Among 11 films that contain bismuth, one is wanted with a work function of 3.6 eV, give or take 0.1 eV. The work function comes from PBEsol calculations in GPAW, run for one candidate at a time. The mean nearest-neighbour distance of each candidate comes from earlier calculations and is collected in the following table.

\begin{tabular}{lrrr}
\hline
candidate & crystal structure & film & mean nearest-neighbour distance (Å) \\
\hline
YBi(001) & rock salt & 12.5 Å & 3.0766 \\
NaBi(110) & P4/mmm & 19.2 Å & 3.2816 \\
SnBi(11-20) & – & 9 Å, Sn at the surface & 3.0457 \\
LiBi(110) & P4/mmm & 16.5 Å & 3.0743 \\
LuBi(001) & rock salt & 15.3 Å & 3.0246 \\
GaBi(110) & zinc blende & 6.7 Å & 2.7360 \\
In2BiTe3(10-10) & P-3m1 & 15.3 Å & 3.0324 \\
Ga3Bi2As(010) & Imm2 & 6.5 Å & 2.5798 \\
NiBi(10-10) & NiAs type & 7.1 Å & 2.5716 \\
BaLiBi(11-20) & P-6m2 & 7.3 Å & 2.9512 \\
AuBiTe4(100) & P2/m & 17.6 Å & 2.8000 \\
\hline
\end{tabular}

For films that contain bismuth, earlier results point to a simple pattern: the mean nearest-neighbour distance and the work function tend to move in opposite directions. A larger mean nearest-neighbour distance mostly means a smaller work function, and the choice follows from that.

First up is SnBi(11-20), with a result of 4.3 eV.

That is above the target. Next comes NaBi(110), with a larger mean nearest-neighbour distance of 3.2816 Å, and it gives 3.2 eV.

Since the result is below the target, a crystal with a smaller mean nearest-neighbour distance comes next. YBi(001), at 3.0766 Å, gives 4.1 eV.

After three runs, the search ends without a match. The results so far and the rule that guided the search point to a mean nearest-neighbour distance between 3.0766 Å and 3.2816 Å, but none of the untried candidates falls in that range. The closest result was that of NaBi(110), at 3.2 eV.